# Finding the share of P replaced by As that gives Al3Ga2InP6 (Cm) a chosen lattice parameter a

The aim here is to find the share of P replaced by As at which Al3Ga2InP6 (Cm) has a lattice parameter a of 6.7921 Å, within 0.0100 Å. The lattice parameter a was calculated with MACE-MPA-0+D3(BJ) in MACE 0.3.16. The setting can take only the values 0, 33.3, 66.7, 83.3 and 100 %, and no other values were available for the calculations.

We started at 83.3 %, which gives 7.0070 Å. This lies above the target. To learn in which direction the value changes, a second run was made at 33.3 %, giving 6.8679 Å. The linear estimate based on the last two runs is about 6 %. At 0 %, the nearest setting available, the result is 6.7869 Å. The result falls within the tolerance, which completes the search after three runs.

The table below lists all runs described above, in the order in which they were carried out.

```
share replaced (%)   a (Å)
83.3                7.0070
33.3                6.8679
0                   6.7869
```